### Target maximum zone-centre phonon frequency without LO shift search in crystals of space group Cm

Among 12 crystals of space group Cm, we look for a maximum zone-centre phonon frequency without LO shift of 446.5 cm⁻¹, to within 10.0 cm⁻¹, running PET-MAD-S 1.6 in UPET 0.3.1 for one candidate after another.

Listed below is the mean nearest-neighbour distance for each candidate, taken from earlier calculations.

| candidate | mean nearest-neighbour distance (Å) |
|---|---|
| HfWN | 2.119 |
| Au4Pb2SbP3 | 2.454 |
| Mg10TeSe8S | 2.562 |
| LiAgF2 | 2.056 |
| ScSbTe2S | 2.712 |
| SnPb5Se3S3 | 2.983 |
| Zn5Cd5Se8S2 | 2.480 |
| GaIn5As3N3 | 2.265 |
| Si11Pb | 2.376 |
| GeSn3C6 | 1.774 |
| Zr2HfTiSi8 | 2.534 |
| Al5As4P | 2.427 |

For crystals of space group Cm, a larger mean nearest-neighbour distance has mostly gone with a lower maximum zone-centre phonon frequency without LO shift in earlier results. The choice is guided by that.

Starting with Si11Pb gives 506.0 cm⁻¹.

Too high. Turning to a larger mean nearest-neighbour distance, the next candidate is Au4Pb2SbP3 (2.454 Å), which gives 447.4 cm⁻¹.

The search ends here, after two runs: this crystal meets the target, 446.5 cm⁻¹.